Finding the pressure that gives Li2Nb4O11 (C2/m) a chosen change in volume per atom

Using PBE+D3(BJ) in the unnamed plane-wave code, we look for the pressure at which Li2Nb4O11 (C2/m) has a change in volume per atom of −11.50 %, give or take 0.50 %. Only the settings 3, 6, 9 and 12 GPa can be used for runs.

The first run, at 3 GPa, gives −5.13 %.

The first run used the setting at one end of the available range, and its result was too high. That leaves only the settings on one side, so the workflow moves on to 6 GPa, which gives −8.76 %.

From a straight line through the last two points, the target should lie near 8.3 GPa. The nearest setting we can use is 9 GPa, and it gives −11.79 %.

The result is within the tolerance, which ends the search.

For reference, all of the runs are collected here in the order they were carried out.

```
pressure (GPa)  change in volume (%)
3                              −5.13
6                              −8.76
9                             −11.79
```